Finding the pressure for a target mean nearest-neighbour distance in HfTi2Pb3O9 (Cmmm)

The goal is the pressure at which HfTi2Pb3O9 (Cmmm) has a mean nearest-neighbour distance of 2.1041 Å, to within 0.0009 Å. Runs use MACE-MPA-0+D3(BJ) in MACE. Only the settings 0, 2, 4, 6 and 8 GPa are available for runs.

At 0 GPa, the calculation gives 2.1066 Å. Pressure usually brings the atoms closer together. With the value so far too high, the search continues at 4 GPa, which yields 2.0977 Å. From a linear estimate the target lies at about 1.1 GPa. Running at the nearest setting, 2 GPa, yields 2.1022 Å. Between 0 GPa and 2 GPa there is no further setting, and the target 2.1041 Å lies between their results. Neither is within the tolerance. The closest result is 2.1022 Å, from 2 GPa. Interpolating linearly, the target would be met at about 1.1 GPa.